Search over the pressure for a target minimum direct gap in Ba2ZrTiO6 (P4/mmm)

The target is a minimum direct gap of 2.794 eV ± 0.010 eV for Ba2ZrTiO6 (P4/mmm). The pressure is varied and each setting is evaluated with r2SCAN in VASP. Structural relaxation was performed with PBE before the property calculations. Calculations are available only at the following settings: 0, 4, 8 and 16 GPa.

The search starts at 0 GPa, giving 2.717 eV.

With the first result, obtained at the end of the range, lying below the target, the remaining candidates all lie on one side. 4 GPa follows and yields 2.790 eV. This agrees with the target within the tolerance. The search ends after two runs.